Among 12 crystals of three elements, which one has a minimum direct gap equal to 0.8 eV, to within 0.1 eV? We answer this by calculating the minimum direct gap of candidates in turn, using PBEsol+D3(BJ) in GPAW 26.7.0. The crystal structures had been relaxed beforehand with PBEsol. For every candidate the mean atomic mass is known beforehand, as listed here.

```
candidate  structure  mean atomic mass (u)
ZnCdTe2         P3m1                 108.2
In6AsP5           Pm                  76.6
LiMgN       P4_2/mmc                  15.1
Li4BrCl3        C2/m                  26.8
MgCd2S3         Imm2                  57.6
ZnGeO3           R-3                  37.2
KHgO            C2/m                  85.2
CaMg2Bi2       P-3m1                 101.3
Zn3HgS4           Cm                  65.6
MgZn3O4         P3m1                  35.6
InAgO2          R-3m                  63.7
In2CdSe4         I-4                  94.0
```

We are guided by earlier results for crystals of three elements: within this group, a higher mean atomic mass mostly goes with a smaller minimum direct gap.

1. The first candidate is CaMg2Bi2, whose minimum direct gap comes out at 0.6 eV.
2. The target has not been reached, and so the next choice is In2CdSe4, with a lower mean atomic mass (94.0 u). This gives 0.8 eV.

So this is the crystal we were seeking, and no further candidates need be examined.